## Finding the shear strain between [001] and [010] that gives Al2Ga2SbAs3 (Fmm2) a chosen band gap

Which shear strain between [001] and [010] gives Al2Ga2SbAs3 (Fmm2) a band gap of 0.82 eV, within 0.01 eV? Runs with r2SCAN in VASP settle it. Atomic positions and cells were first relaxed with PBEsol. Calculations can be done at 0, +1.8, +3.6 and +5.4 % and at no other setting.

Starting at +5.4 % gives 0.70 eV. Starting at the extreme setting left a value that is too low. Every remaining setting lies on one side. The next run uses +1.8 % and gives 0.92 eV.

A linear estimate from the last two runs puts the target near +3.4 %. The closest setting, +3.6 %, gives 0.81 eV. This meets the target of 0.82 eV within the tolerance, and the search ends after three runs.